**Screening of crystals of two elements for a target density**

Target: a density of 11.93 g/cm³, within 0.40 g/cm³. Candidates: 13 crystals of two elements. Method: PBE+SOC in VASP 6.6.1, one candidate per run. The mean atomic mass of each candidate is already known and is listed below.

| candidate | mean atomic mass (u) |
|---|---|
| ZnAs (CsCl type) | 70.15 |
| BaS (rock salt) | 84.70 |
| InAs (rock salt) | 94.87 |
| SrAl3 (Cu3Au type) | 42.14 |
| ZnAu (CsCl type) | 131.18 |
| TiS2 (Cm) | 37.33 |
| HfC (rock salt) | 95.25 |
| CsH (P6_3/mmc) | 66.96 |
| RbBr (rock salt) | 82.69 |
| NbP (I4_1md) | 61.94 |
| Cu3Au (Cu3Au type) | 96.90 |
| CdSe (rock salt) | 95.69 |
| RbBr (CsCl type) | 82.69 |

Earlier results for crystals of two elements show that those with a higher mean atomic mass mostly have a higher density. This guides the choice of candidates.

For NbP, the first candidate, the calculated density is 6.44 g/cm³.

The result falls short of the target. The next candidate has a higher mean atomic mass: Cu3Au (96.90 u), which gives 12.06 g/cm³.

This meets the target of 11.93 g/cm³, so the search ends with this crystal after two runs.